Dependence of the mean nearest-neighbour distance of LiNbO3 (R-3) on thickness of a film with (0001) faces

Calculations with PBEsol in the unnamed plane-wave code are used to locate the thickness of a film with (0001) faces at which the mean nearest-neighbour distance of LiNbO3 (R-3) equals 1.8972 Å to within 0.0010 Å. Runs are available only at 4.7, 9.5, 14.2 and 18.9 Å.

A first calculation at 18.9 Å yields 1.9254 Å. With the first run at an end of the range and its result too high, the remaining candidates lie on one side. 9.5 Å is run next and gives 1.9145 Å. Moving on in the same direction to 4.7 Å gives 1.8974 Å. The value falls inside the tolerance, and the search ends here.